### Data for AgPtRu2 (P3m1): mean nearest-neighbour distance against pressure

For AgPtRu2 (P3m1), the pressure is to be found at which the mean nearest-neighbour distance equals 2.648 Å to within 0.002 Å. The question is answered by calculations with PET-MAD-S 1.6, using UPET. No settings other than 0, 4, 8 and 12 GPa were considered in the calculations.

The value obtained in the first run, at 0 GPa, is 2.672 Å. The next run used 4 GPa, which gave 2.660 Å. This setting was chosen on the side indicated by physics, since pressure usually brings the atoms closer together and the preceding value was too high. A straight line through the last two runs reaches the target at about 8.0 GPa. The nearest available setting is 8 GPa, which gives 2.648 Å. The deviation from the target is within the tolerance. The search was therefore closed.